This section describes a search among 12 crystals that contain chromium for one whose volume per atom equals 23.9 Å³, within 0.5 Å³. Each candidate is calculated individually with PBE in VASP 6.6.1.

The known values of mean atomic mass for the candidates are given below.

```
candidate     structure  mean atomic mass (u)
YCr2Ge             Ama2                 66.38
VCr2Sn             Ama2                 68.41
Cr2MoO9           P-3m1                 28.66
Lu2Cr12As7           Pm                 71.35
Cr4AsPC           P-62m                 46.56
CrCdGe             Pnma                 79.01
CrW3N4             R-3m                 82.44
ZrHfCrN3           P3m1                 60.62
LuCr4Si2           Pnnm                 62.73
Ba7Cr2Al2Ge9       Fmm2                 88.65
Ho9Cr4Pd       P6_3/mmc                128.48
ScCr4Sb2         P4_2nm                 70.92
```

The selection of candidates is guided by earlier results for crystals that contain chromium, in which a higher mean atomic mass mostly goes with a larger volume per atom. Starting with Cr2MoO9, the result obtained is 12.5 Å³. Since the result falls short of the target, the next candidate should have a higher mean atomic mass. CrCdGe, at 79.01 u, is selected and yields 18.3 Å³. A straight line through the last two results places the target at a mean atomic mass of about 127.62 u. Of the remaining candidates, Ho9Cr4Pd comes closest, at 128.48 u, and gives 24.2 Å³. The value agrees with the target of 23.9 Å³ within the tolerance, so this crystal is the one being looked for.